## Finding the pressure that gives Al2SbP (R3m) a desired volume per atom

This section seeks the pressure at which Al2SbP (R3m) attains a volume per atom of 24.946 Å³, to within 0.040 Å³, using PBE as implemented in GPAW 26.7.0. Calculations are available only at 0, 0.5, 1 and 2 GPa, so the answer can be given only in terms of these settings.

Starting at 0 GPa, the first run returns 25.217 Å³. It is established that pressure lowers the volume per atom. As the value found up to this point is too high, the search continued at 0.5 GPa, where the calculation gave 25.016 Å³. Since the step moved towards the target but did not reach it, the next run goes further in the same direction, to 1 GPa, and returns 24.823 Å³. The search ends without a setting that meets the tolerance. The target of 24.946 Å³ lies between the results at the neighbouring settings 0.5 GPa and 1 GPa, yet neither comes close enough, the nearer being 0.5 GPa with 25.016 Å³. A straight line between the two results would reach the target at about 0.68 GPa.